The goal is to find which of 13 films with (110) faces has an ionisation energy of 5.52 eV, within 0.07 eV. The ionisation energy is calculated with RPBE in GPAW 26.7.0, one candidate at a time. These calculations start from structures that had already been relaxed with PBEsol.

For each candidate, the band gap is already known from earlier work. The table shows these values.

```
candidate,crystal structure,film,band gap (eV)
Al2SbAs(110),–,"9 Å, As at the surface",0.868
CdO(110),zinc blende,10.8 Å,0.501
PbS(110),rock salt,16.7 Å,0.904
BPC2(110),P222_1,14.3 Å,0.425
Li2GeO3(110),Cmc2_1,9.5 Å,3.523
MgWO4(110),I4_1/amd,9.5 Å,4.008
AlSb(110),–,"9 Å, Sb at the surface",0.740
CdSe(110),rock salt,4.0 Å,0.958
ZnTe(110),zinc blende,4.3 Å,2.561
InAlN2(110),P4/mmm,8.8 Å,0.565
Mg2Si(110),antifluorite,8.9 Å,0.617
ZnCd2Te3(110),Cmc2_1,8.8 Å,1.922
GaP(110),zinc blende,3.8 Å,1.961
```

We use a trend to guide the search. For films with (110) faces, earlier results link a larger band gap to a higher ionisation energy in most cases.

For the first run, I chose BPC2(110). Its calculated ionisation energy is 4.94 eV. This result is too low. So the next candidate should have a larger band gap. I chose CdSe(110), with a band gap of 0.958 eV. It gives 4.99 eV. The value lies below the target. A crystal with a larger band gap is therefore next. This is ZnCd2Te3(110), at 1.922 eV. The result is 5.28 eV. A straight line through the last two results puts the target at a band gap of about 2.720 eV. Of the remaining candidates, ZnTe(110) comes nearest, with 2.561 eV. It gives 5.17 eV. The rule of thumb did not work for ZnTe(110). Its result moved away from the target. Clearly, the band gap is not the only factor. The search goes on. Since the value is too low, the search moves to a larger band gap. The next candidate is Li2GeO3(110), with 3.523 eV. It gives 5.52 eV. This crystal meets the target. No further candidates need to be checked.